## The lattice thermal conductivity at 300 K of SiO2 (P3_221) as a function of biaxial strain in the (0001) plane

Using the unnamed code with r2SCAN, we search for the biaxial strain in the (0001) plane giving SiO2 (P3_221) a lattice thermal conductivity at 300 K of 5.45 W/(m K), within 0.20 W/(m K). The available settings are -2, -1, 0, +1 and +2 %, and runs are limited to these.

First, at 0 %: 6.90 W/(m K). The value is above the target. With only one point, the direction is unclear, so we try +1 % and get 5.83 W/(m K). The direction was right, so we push on to +2 %, which gives 4.84 W/(m K). Since 5.45 W/(m K) falls between the results for the neighbouring settings +1 % and +2 %, and neither is within the tolerance, the search stops here. The nearer result is that of +1 %, 5.83 W/(m K). A straight line between the two reaches the target at roughly +1.4 %.